The mean nearest-neighbour distance of Mo (bcc) should come to 2.763 Å, within 0.006 Å. The question is which share of Mo replaced by Nb achieves this, and PBEsol calculations in GPAW 26.7.0 settle it. The calculations could be run only at 0, 25, 50, 75 and 100 %.

The first run, at 0 %, gives 2.710 Å.

Starting at one end of the range gave a value below the target. The search can now only go in one direction. It continues with 50 %. The result there is 2.765 Å.

This result is close enough to the target of 2.763 Å. The search is over after two runs.

Interpolating between the calculated points gives about 48.2 % for exactly 2.763 Å.